This part of the report searches 17 crystals that contain hafnium for one with a maximum zone-centre phonon frequency without LO shift of 539 cm⁻¹, within 20 cm⁻¹, and the maximum zone-centre phonon frequency without LO shift of each candidate is calculated in turn with SevenNet-0 in SevenNet. The table below gives the mean nearest-neighbour distance for each candidate, taken from earlier calculations.

\begin{tabular}{lr}
\hline
candidate & mean nearest-neighbour distance (Å) \\
\hline
HfSi5N8 (Pm) & 1.7612 \\
ZrHfN2 (P4/nmm) & 2.2470 \\
HfTiNb2O8 (Pm) & 2.0160 \\
Zr4Hf2P5C (P3m1) & 2.5598 \\
Hf6GeSnC6 (R3m) & 2.1998 \\
HfNb2N3 (Immm) & 2.1903 \\
Mg2HfTiO6 (Fm-3m) & 2.1103 \\
Mg3Hf2O7 (Cmc2\_1) & 2.0420 \\
HfNb2CN2 (P3m1) & 2.2339 \\
HfNbPb2O6 (Pmm2) & 2.1527 \\
HfNF (Pmn2\_1) & 2.1178 \\
ScHfC2 (R-3m) & 2.3273 \\
HfNbC2 (R-3m) & 2.2772 \\
Sr3Hf2NbO9 (P-3m1) & 2.2274 \\
BaCaHf2O6 (Pmm2) & 2.1721 \\
ZrHf2TiN4 (R3m) & 2.2136 \\
HfWN2 (P-6m2) & 2.1997 \\
\hline
\end{tabular}

For crystals that contain hafnium, earlier results indicate that a larger mean nearest-neighbour distance usually goes together with a lower maximum zone-centre phonon frequency without LO shift. This helped in deciding which candidate to try. I started with ZrHfN2, and its maximum zone-centre phonon frequency without LO shift comes out as 457 cm⁻¹. The result is too low, which points to a smaller mean nearest-neighbour distance. The next candidate is therefore BaCaHf2O6, with a mean nearest-neighbour distance of 2.1721 Å, and it gives 750 cm⁻¹. A straight line through the last two results puts the target at a mean nearest-neighbour distance of about 2.2260 Å. Of the remaining candidates, Sr3Hf2NbO9 comes closest with 2.2274 Å, and it gives 759 cm⁻¹. Contrary to the rule of thumb, the result for Sr3Hf2NbO9 went away from the target, showing that the mean nearest-neighbour distance is not all that counts, and so the search carries on. Because the last result is too high, HfNb2CN2 was taken next, as its mean nearest-neighbour distance of 2.2339 Å is larger, and the calculation gives 542 cm⁻¹. This meets the target of 539 cm⁻¹ within the tolerance, so the search ends with this crystal after four runs.